**Setting the mean nearest-neighbour distance of MgCdGe2P4 (I-4) by adjusting the biaxial strain in the (001) plane**

At which biaxial strain in the (001) plane does the mean nearest-neighbour distance of MgCdGe2P4 (I-4) come to 2.389 Å, within 0.001 Å? This is determined here with PBEsol calculations carried out in Quantum ESPRESSO. The calculations are possible at the settings -2.4, -1.2, 0, +1.2 and +2.4 % and at no others.

As a starting point, a run at +2.4 % yields 2.394 Å. So far the value is too high. Since stretching a crystal usually moves its atoms apart, the next setting should lie on the side that corrects this, and +1.2 % was chosen. It gave 2.388 Å. With this result the target of 2.389 Å is met within the tolerance, and the search ends. An interpolation between the calculated points suggests that the value of 2.389 Å itself corresponds to about +1.40 %.